# On the strain along [11-20] under uniaxial stress required for a given density of GaN (wurtzite)

The question is at which strain along [11-20] under uniaxial stress the density of GaN (wurtzite) reaches 5.842 g/cm³, within 0.006 g/cm³. I approached it with PBE calculations in the unnamed plane-wave code. No settings other than -1.2, 0, +1.2 and +2.4 % can be used for the runs.

At −1.2 %, the calculation gives 5.951 g/cm³. At this point the result is too high. It is known that stretching a crystal usually lowers its density, so the search moves to 0 %. This gives 5.912 g/cm³.

Drawing a straight line through the two most recent points puts the target near +2.2 %, so the next run is at +2.4 %, the closest setting available, and it yields 5.839 g/cm³. That is close enough to the target of 5.842 g/cm³, and the search concludes after three runs.